Using PET-OMAD-S in UPET, we look for the biaxial strain in the (001) plane that brings the volume per atom of Ta (bcc) to 17.74 Å³, within 0.02 Å³. Keep in mind, though, that runs are possible at 0, +1, +2 and +3 % and nowhere in between.

The first run is at 0 %, and it comes out at 17.66 Å³.

What we have so far is too low. Physics helps here: stretching a crystal usually gives it more volume. Following that, the next setting is +1 %, and it gives 17.74 Å³.

This lands close enough to 17.74 Å³, so we are done after two runs.